Among 9 crystals of space group P-4m2, the one with a minimum optical phonon frequency of 104 cm⁻¹ is to be found, to within 2 cm⁻¹. The candidates are calculated one at a time in UPET 0.3.1 with PET-OMAD-S.

From earlier calculations, the bulk modulus is already available for every candidate. These values are shown below.

| candidate | bulk modulus (GPa) |
|---|---|
| GaIn3N4 | 140.10 |
| NaLiHgTe2 | 28.95 |
| CsKMgS2 | 30.65 |
| Pt2NCl | 139.42 |
| Zr2Al3Tl3 | 83.39 |
| Cd4Se3S | 53.28 |
| Mg3HgS4 | 56.50 |
| ZnCd2HgS4 | 63.28 |
| Si5Ge3 | 79.69 |

The choice of candidates can be guided by earlier results for crystals of space group P-4m2. In those, the minimum optical phonon frequency was mostly higher when the bulk modulus was higher.

A value of 35 cm⁻¹ is obtained for NaLiHgTe2, the first candidate. A higher bulk modulus should bring the value up, so Pt2NCl is chosen, with 139.42 GPa. Its result is 105 cm⁻¹. Since the result is close enough to the target, 104 cm⁻¹, this crystal is taken as the answer.